Calculations with PBE0@PBE in GPAW 26.7.0 are used to find the biaxial strain in the (001) plane at which Li3Bi (Fm-3m) attains a minimum direct gap of 2.28 eV, to within 0.01 eV. The geometries used here come from an earlier relaxation with PBEsol. Calculations are available only at the settings -1.2, 0, +1.2 and +2.4 %.

A first calculation at 0 % yields 2.36 eV. The result lies above the target. Since one run alone does not indicate the direction, a second run follows at +1.2 %, giving 2.28 eV. The result therefore matches the target of 2.28 eV within the tolerance, and no further runs are needed.